Using VASP 6.6.1 with PBE, candidates from 9 crystals with the half-Heusler structure that contain antimony are calculated one by one until one has an elastic constant C12 of 96 GPa within 2 GPa.

Earlier calculations give the formation energy of each candidate:

```
candidate  formation energy (eV/atom)
TiCoSb                         -0.659
NbFeSb                         -0.355
CuPtSb                         -0.223
MnPtSb                         -0.365
VFeSb                          -0.217
LiMgSb                         -0.370
TaFeSb                         -0.292
MgCuSb                         -0.279
MgPtSb                         -0.706
```

Guiding the choice is a trend from earlier results for crystals with the half-Heusler structure that contain antimony: those with a higher formation energy mostly have a higher elastic constant C12. With LiMgSb as the starting point, the result is 34 GPa. Since the result falls short of the target, VFeSb follows, with a higher formation energy of -0.217 eV/atom, and yields 101 GPa. Linear estimate: a formation energy near -0.228 eV/atom. The closest remaining candidate is CuPtSb at -0.223 eV/atom, which yields 114 GPa. The result for CuPtSb moved away from the target, against the rule of thumb, so formation energy is not all that counts. The search goes on. With the value too high, NbFeSb is tried next for its lower formation energy of -0.355 eV/atom. Result: 95 GPa. This crystal is the one sought, matching 96 GPa. The search ends after four runs.